This section searches 14 crystals that contain oxygen for one with a minimum direct gap of 2.234 eV within 0.100 eV. Each candidate's minimum direct gap is calculated in turn with HSEsol, using the unnamed code. The crystal structures were relaxed beforehand with PBE+D3(BJ), a different method from the one used for the values here.

The table below lists the known mean atomic mass of each candidate.

```
candidate         mean atomic mass (u)
CeSO (P3m1)                         63
Nb2Mo2O11 (R-3m)                    37
LiBiO2 (P4mm)                       62
Ta2Mo2O11 (R-3m)                    49
In2O3 (Fdd2)                        56
WMoO4 (Cm)                          57
Mg3Sn5O8 (P4mm)                     50
HfTiO4 (P-3m1)                      48
CrMoO6 (Pm)                         30
AgBiO2 (P4mm)                       87
Sc2O3 (Fdd2)                        28
V2Mo2O11 (R-3m)                     31
W4S3O5 (Cm)                         76
CrWO6 (Pm)                          41
```

Previous results show a tendency, within crystals that contain oxygen, for a higher mean atomic mass to go with a smaller minimum direct gap. This informs the order in which candidates are examined.

1. First to be calculated is W4S3O5, with a minimum direct gap of 2.010 eV.
2. Since the result is below the target, CeSO is chosen next for its lower mean atomic mass of 63 u. Its result is 1.046 eV.
3. CeSO does not follow the expected trend: its result is further from the target. The mean atomic mass alone is therefore not a reliable guide, and the search carries on. With the value below the target, a candidate with a lower mean atomic mass is needed, and HfTiO4 (48 u) gives 3.955 eV.
4. A straight line through the two most recent results gives an estimated mean atomic mass of 57 u for the target. WMoO4, whose mean atomic mass of 57 u is the nearest available, gives 2.171 eV.

This crystal is therefore the one being looked for.